For PdRuSi (P-62m), the share of Ru replaced by Pt giving a density of 10.6 g/cm³, to within 0.2 g/cm³, was sought through a series of calculations with PBEsol in GPAW. The available settings were limited to 0, 33.3, 66.7 and 100 %, and no runs were made at other values.

The first run, at 66.7 %, gave 11.7 g/cm³.

The value lay above the target. Since a single run gave no direction, a second was made at 33.3 %, giving 10.6 g/cm³. This was within the tolerance, and the search ended.